Among 11 crystals that contain selenium, a crystal is sought whose mean nearest-neighbour distance lies within 0.0100 Å of 1.5089 Å. The mean nearest-neighbour distance is obtained candidate by candidate from rev-vdW-DF2 calculations in VASP 6.6.1. The known values of mean atomic mass for the candidates are collected in the table below.

| candidate | structure | mean atomic mass (u) |
|---|---|---|
| Sn8Se7S | Cm | 95.9 |
| ZrWTeSe3 | P-3m1 | 106.6 |
| WMoTe3Se | Pmm2 | 123.6 |
| Bi3SbSe4S2 | Cm | 112.9 |
| ZrSnSe2S2 | Cm | 72.0 |
| HSe | P4_12_12 | 40.0 |
| Sn2SeS | Amm2 | 87.1 |
| Sn2SeS | P2_1/c | 87.1 |
| Cr2SeI2O | Pmm2 | 75.5 |
| ZrHfTe2Se2 | P2/m | 113.8 |
| NbW3Se6S2 | P3m1 | 98.5 |

Earlier results for crystals that contain selenium show that those with a higher mean atomic mass mostly have a larger mean nearest-neighbour distance, and this guides the choice of candidates.

The first candidate is ZrSnSe2S2, whose mean nearest-neighbour distance comes out as 2.6136 Å.

As the value is too high, the search moved to a lower mean atomic mass, taking HSe (40.0 u). The outcome was 1.5082 Å.

This crystal meets the requirement, and the search is accordingly closed.